For PtS2 (single layer), the biaxial strain in its plane giving a mean nearest-neighbour distance of 2.4053 Å within 0.0020 Å is located with PBE calculations in CP2K. Results can be obtained at 0, +1.2, +2.4 and +4.8 % and at no intermediate or additional settings.

Starting at +2.4 %, the result is 2.4247 Å. It is known that stretching a crystal usually moves its atoms apart. With the current value too high, +1.2 % was therefore chosen next, and 2.4143 Å was obtained. The linear estimate based on the last two runs is +0.2 %. Taking the nearest available setting, 0 %, yields 2.4045 Å. This result lies within the tolerance of the target value, so no further runs were made.

All runs described above are listed below in the order in which they were made.

| strain (%) | mean nearest-neighbour distance (Å) |
|---|---|
| 2.4 | 2.4247 |
| 1.2 | 2.4143 |
| 0 | 2.4045 |